The aim was to find the share of N replaced by S for which the maximum gap near the Fermi level of AlGa2N3 (Cm) equals 1.95 eV within 0.04 eV. All runs used PBE in Quantum ESPRESSO 7.5. Calculations are available only at the following settings: 0, 5.56, 8.33 and 16.67 %.

We began at 16.67 %, which yields 1.54 eV. A value below the target at the limiting setting restricted the search to the settings on the opposite side. Accordingly, 5.56 % was chosen for the second run, and it gave 2.14 eV.

From a linear estimate based on the last two runs, the target should be reached near 9.1 %. The run at 8.33 %, the nearest available setting, gives 1.94 eV. With the target of 1.95 eV reproduced within the tolerance, the search is complete.